The aim of this part was to find the biaxial strain in the (0001) plane at which the maximum zone-centre phonon frequency without LO shift of Al2SeS (P-6m2) reached 473.46 cm⁻¹, within 0.80 cm⁻¹. To answer this, calculations were run with PBE+D3(BJ) in VASP 6.6.1. Runs were possible only at the settings 0, +0.8, +1.6 and +2.4 %, so the calculations were limited to these values.

I started at 0 %, which gave 483.41 cm⁻¹. Since the first run had been at the end of the available settings and its value was too high, the remaining candidates all lay on one side. Running +1.6 % next gave 473.20 cm⁻¹.

The result was within the tolerance, and the search ended here after two runs. From an interpolation between the runs, exactly 473.46 cm⁻¹ would be reached at about +1.559 %.